### Tuning the band gap of HfSn3O8 (Cmmm) by biaxial strain in the (001) plane

For HfSn3O8 (Cmmm), the biaxial strain in the (001) plane giving a band gap of 1.611 eV, within 0.007 eV, is located through PBEsol calculations in GPAW 26.7.0. Before the calculations, each structure was relaxed with PBE. Permitted settings for the runs are -1.5, -1, -0.5 and 0 %. Intermediate values are not available.

Run 1 is at 0 %: 1.563 eV. The opening run at the end of the available range fell short of the target. With one side excluded, -1 % is tried next. It gives 1.659 eV. The last two runs, joined by a straight line, meet the target at roughly -0.50 %. The next run is at -0.5 %: 1.611 eV. The target is met within the tolerance, which ends the search.